# Search over biaxial strain in the (001) plane for a wanted mean nearest-neighbour distance of PtIrSi2 (P2_1/m)

The question was at which biaxial strain in the (001) plane the mean nearest-neighbour distance of PtIrSi2 (P2_1/m) reaches 2.4277 Å, within 0.0005 Å. It was answered by calculations with PBE in VASP 6.6.1. Only -1.5, -0.75, 0, +0.75 and +1.5 % are available as settings for these runs.

The search was started at 0 %, where 2.4230 Å was obtained.

Because the result so far was too low and stretching a crystal usually moves its atoms apart, +1.5 % was chosen next. It gave 2.4277 Å.

With this result the target of 2.4277 Å is reached within the tolerance, and the search was ended after two runs.